Selection from crystals of four elements by formation energy

Which of 14 crystals of four elements has a formation energy of -0.683 eV/atom, within 0.100 eV/atom? The formation energy is calculated with PBE in SIESTA 5.4.2, one candidate at a time. Values of volume per atom for all candidates are available from previous calculations:

| candidate | structure | volume per atom (Å³) |
|---|---|---|
| BaSrHf2O6 | Amm2 | 14.4 |
| GaCd4CuO6 | P2/m | 12.3 |
| BaSrHf2O6 | Imm2 | 14.5 |
| Al2SbAs2P | Imm2 | 26.3 |
| Ti2SnN2O | I4mm | 13.4 |
| Ga3SbTe5Se | Cm | 30.4 |
| ZnAg2SiS4 | I-42m | 21.7 |
| YScGaN3 | P3m1 | 12.1 |
| TiZnSb2S6 | R3 | 22.3 |
| ScHf5FeSb2 | Amm2 | 21.0 |
| Nb3Co2NiRu6 | Pmm2 | 14.0 |
| ZnHgTeSe | Pmm2 | 29.2 |
| ZrTiPb2O6 | Amm2 | 14.1 |
| SiGeSn2O8 | Cmm2 | 10.9 |

Earlier results for crystals of four elements show that a larger volume per atom mostly comes with a higher formation energy. This trend guides the choice of candidates.

The search starts with BaSrHf2O6 (Imm2), which gives -3.442 eV/atom.

This is below the target, so the next candidate has a larger volume per atom: Ga3SbTe5Se, with a volume per atom of 30.4 Å³. It gives -0.225 eV/atom.

A straight line through the last two results puts the target at a volume per atom of about 28.1 Å³. Of the remaining candidates, ZnHgTeSe comes nearest (29.2 Å³) and gives -0.372 eV/atom.

A linear estimate based on the last two results points to a volume per atom of about 26.7 Å³, and Al2SbAs2P, the nearest remaining candidate at 26.3 Å³, yields -0.158 eV/atom.

Against the rule of thumb, Al2SbAs2P moved the result away from the target. The volume per atom is therefore not the only factor, and the search goes on. Since the value exceeds the target, a crystal with a smaller volume per atom is chosen next. This is TiZnSb2S6, at 22.3 Å³, which gives -0.709 eV/atom.

The result agrees with the target of -0.683 eV/atom within the tolerance. The search ends with this crystal.